At what biaxial strain in the (0001) plane does the density of BiTe (P-3m1) come to 8.420 g/cm³, within 0.010 g/cm³? To answer this, we carried out PBE+D3(BJ) calculations with VASP. The setting can take only the values -1.6, -0.8, 0, +0.8 and +1.6 %, and no other values were available for the calculations.

Starting at 0 %, we obtain 8.301 g/cm³. At this point the value is too low. It is known that stretching a crystal usually lowers its density. Following this, we chose -0.8 %, which gives 8.356 g/cm³. A straight line through the last two runs reaches the target at about -1.73 %. The nearest available setting is -1.6 %, which gives 8.415 g/cm³. The result falls within the tolerance, which completes the search after three runs.

To make the procedure easier to follow, the runs described above are listed here in the order they were made.

\begin{tabular}{lr}
\hline
strain (\%) & density (g/cm³) \\
\hline
0 & 8.301 \\
-0.8 & 8.356 \\
-1.6 & 8.415 \\
\hline
\end{tabular}